**Target minimum direct gap for KNbO3 (R3m): search over biaxial strain in the (0001) plane**

Calculations with HSE06@PBE in GPAW are used to determine the biaxial strain in the (0001) plane at which the minimum direct gap of KNbO3 (R3m) equals 5.364 eV, within 0.020 eV. The geometries used here had been relaxed with PBE. Calculations are available only at the following settings: -0.8, 0, +0.8 and +1.6 %.

Run 1 is made at 0 % and gives 5.175 eV. The value is too low. One run does not indicate the direction, so a second run follows at +0.8 %, giving 5.289 eV. The linear estimate from the last two runs is about +1.33 %. The run is made at +1.6 %, the nearest available setting, and gives 5.368 eV. The result agrees with the target of 5.364 eV within the tolerance, so no further runs were made.

Table of all runs, listed in the order in which they were carried out:

```
strain (%)  minimum direct gap (eV)
0                             5.175
0.8                           5.289
1.6                           5.368
```